### Crystals of space group Pmmm: screening by Fermi velocity

This section searches 10 crystals of space group Pmmm for one whose Fermi velocity is 11.41 ×10⁵ m/s, within 0.04 ×10⁵ m/s. Each candidate is calculated separately with r2SCAN in VASP. The volume per atom of each candidate, known from earlier calculations, is listed in the following table.

| candidate | volume per atom (Å³) |
|---|---|
| ZrHfSiGe | 18.47 |
| ZrTiSi2 | 16.22 |
| TiAl2W | 15.48 |
| Hg3Sb | 26.82 |
| FeCoPdPt | 13.55 |
| AlNiAgPt | 13.98 |
| V2SiGe | 13.47 |
| TiVC2 | 9.99 |
| Zr2SiGe | 18.85 |
| Ta2AlCu | 15.70 |

Previous results for crystals of space group Pmmm show volume per atom and Fermi velocity rising together in most cases, those with a larger volume per atom having a higher Fermi velocity. This was used to direct the search. The first candidate is TiAl2W, with a calculated Fermi velocity of 4.57 ×10⁵ m/s. The value falls short of the target. The next candidate therefore has a larger volume per atom: Zr2SiGe, at 18.85 Å³, which gives 4.77 ×10⁵ m/s. This result is too low, so a crystal with a larger volume per atom is taken next: Hg3Sb, with 26.82 Å³. It gives 11.41 ×10⁵ m/s. As the result lies within the tolerance, the search ended with this crystal.